We look for a crystal with an effective hole mass of 4.70 mₑ within 0.10 mₑ among 12 crystals that contain silicon. Each candidate gets its own RPBE calculation in SIESTA. Earlier calculations give the band gap of each candidate, as the following table lists.

| candidate | band gap (eV) |
|---|---|
| Zn2SiO4 (spinel) | 2.37 |
| SiGeO4 (C222_1) | 3.88 |
| HfSi2SnO8 (Immm) | 1.82 |
| SiC (P6_3mc) | 2.27 |
| ZrSi2SnO8 (Immm) | 1.77 |
| SiSn3C4 (P-43m) | 1.65 |
| SnSiO4 (C222_1) | 2.67 |
| HfSi2GeO8 (Immm) | 1.74 |
| Mg2TiSiO6 (R3) | 3.30 |
| ZrSi2O6 (C2) | 5.32 |
| Si2GeSnO8 (Pmmm) | 1.20 |
| TiSi2O6 (C2) | 4.11 |

For crystals that contain silicon, earlier results link a larger band gap mostly to a larger effective hole mass. We pick candidates with this in mind. The search begins with TiSi2O6 and obtains 2.89 mₑ. That is too low, so we take a crystal with a larger band gap: ZrSi2O6, with 5.32 eV. It gives 4.73 mₑ. That matches the target 4.70 mₑ within the tolerance, and the search stops at this crystal after two runs.